The question was which biaxial strain in the (0001) plane gave SnS2 (CdI2 type) a mean nearest-neighbour distance of 2.5634 Å, within 0.0010 Å. It was answered with calculations using LDA in VASP. The workflow allowed runs at -1, -0.5, 0, +0.5 and +1 % and at no other settings.

A first calculation was made at 0 %. The result was 2.5614 Å. The current value was too low, and stretching a crystal usually moves its atoms apart. Accordingly, +1 % was chosen as the next setting. Its run gave 2.5712 Å. The runs at 0 % and +1 % enclosed the target. A run at +0.5 %, between them, gave 2.5663 Å. No setting satisfied the tolerance. The results for the neighbouring settings 0 % and +0.5 % enclosed the target of 2.5634 Å, and the closer one was for 0 %, at 2.5614 Å. A straight line through both results crossed the target at about +0.20 %.